# Selecting from crystals that contain oxygen by heat capacity at 300 K

The heat capacity at 300 K is to be 20.3 J/(K·mol of atoms), within 0.2 J/(K·mol of atoms), for one of 13 crystals that contain oxygen. Candidates are calculated singly with PBEsol, using VASP. For reference, earlier calculations provide the volume per atom of every candidate:

```
candidate          volume per atom (Å³)
ZnO (zinc blende)                  11.8
YPO4 (I4_1/amd)                    11.9
Ca2WMoO8 (I-4)                     12.8
Lu2VAsO8 (I-4m2)                   12.7
WPbO4 (I4_1/a)                     14.8
ZrTi3O8 (C222)                     12.1
Ba2ZnTeO6 (Fm-3m)                  13.5
Al2Cu3RhO6 (C2/m)                  10.4
RbLaO2 (R-3m)                      19.3
Rb2IBrO6 (R3m)                     17.9
ZrGeO4 (I4_1/a)                    10.4
CdSnO3 (R-3)                       13.1
AlHO2 (Pmn2_1)                      7.0
```

We are guided by earlier results for crystals that contain oxygen: where the volume per atom is larger, the heat capacity at 300 K is mostly higher as well. Starting with Ba2ZnTeO6, the calculated heat capacity at 300 K is 21.2 J/(K·mol of atoms). Too high. We therefore take ZrTi3O8, whose volume per atom is smaller (12.1 Å³), and obtain 18.9 J/(K·mol of atoms). A linear estimate from the last two results gives a volume per atom of roughly 13.0 Å³. The closest remaining candidate is CdSnO3, at 13.1 Å³, which gives 20.2 J/(K·mol of atoms). CdSnO3 meets the target with 20.2 J/(K·mol of atoms), after three runs.